Using GFN1-xTB in tblite, the biaxial strain in the (0001) plane is varied until the effective hole mass of Si4SnC5 (P3m1) lies within 0.007 mₑ of 1.164 mₑ. Only the settings -0.75, 0, +0.75 and +1.5 % were available for the runs.

The first run, at 0 %, gives 1.138 mₑ. Since the value is below the target and a single run gives no direction, a second run follows at +1.5 %, giving 1.273 mₑ. The target lies between the results at 0 % and +1.5 %, so the next run is at +0.75 %, between them. It gives 1.163 mₑ. That result lies close enough to 1.164 mₑ, so no further run is needed. Between the runs, an interpolation places the setting for exactly 1.164 mₑ near +0.757 %.

In the table below, the runs described so far are listed in the order in which they were carried out.

| strain (%) | hole mass (mₑ) |
|---|---|
| 0 | 1.138 |
| 1.5 | 1.273 |
| 0.75 | 1.163 |